Which of 13 crystals that contain fluorine had a band gap of 2.667 eV, to within 0.300 eV, was determined by calculating one candidate at a time with revPBE in FLEUR MaX-R8.1. The geometries used here came from an earlier relaxation with PBE. The table below gave the known mean atomic mass of each candidate.

| candidate | mean atomic mass (u) |
|---|---|
| BaZnSbF (P4/nmm) | 85.9 |
| CaF2 (rutile) | 26.0 |
| CaClF (P4/nmm) | 31.5 |
| Hg2SnF6 (P-31m) | 70.4 |
| MgF2 (rutile) | 20.8 |
| BaZnPF (P4/nmm) | 63.2 |
| InF3 (R-3c) | 43.0 |
| BaZnNF (P4/nmm) | 58.9 |
| ZnF2 (rutile) | 34.5 |
| RbMgF3 (cubic perovskite) | 33.4 |
| MgF2 (fluorite) | 20.8 |
| CaCdF4 (P4/mmm) | 38.1 |
| InTlF6 (R-3) | 54.1 |

In earlier results for crystals that contain fluorine, those with a higher mean atomic mass had mostly shown a smaller band gap. The candidates were selected on this basis.

The search started with BaZnPF, for which the result was 0.511 eV. The value lay below the target. InTlF6, with a lower mean atomic mass of 54.1 u, was calculated next and gave 2.770 eV. With this result, the crystal that had been sought was found after two runs.